**Setting the band gap of Rb2Se (antifluorite) by variation of thickness of a film with (111) faces**

Task: find the thickness of a film with (111) faces at which Rb2Se (antifluorite) has a band gap of 2.61 eV (tolerance 0.01 eV). Calculations are run with HSE06@PBE in GPAW. The calculations used structures previously relaxed with PBEsol. Runs are possible only at the following settings: 4.6, 9.2, 13.8 and 18.4 Å.

At 13.8 Å, 2.59 eV is obtained.

Below target. To learn the direction, 9.2 Å is tried next: 2.56 eV.

The last step went the wrong way, so 18.4 Å, on the other side, is tried next. It gives 2.61 eV.

This is within the tolerance, and the search ends.